The question is at which biaxial strain in the (001) plane the volume per atom of HfTiSi2 (P2_1/m) reaches 16.58 Å³, within 0.03 Å³. Calculations with PET-OMat-S in UPET answer it. Runs are available only at -1.2, 0, +1.2 and +2.4 %.

The search starts at 0 %. The result is 16.12 Å³. The last result was too low. The next setting was chosen on the side indicated by a known effect. That effect is that stretching a crystal usually gives it more volume. With +1.2 %, the value is 16.34 Å³.

A straight line through the last two runs reaches the target at about +2.5 %. The nearest available setting is +2.4 %. It gives 16.57 Å³. The search finished after three runs. The last result is within the tolerance.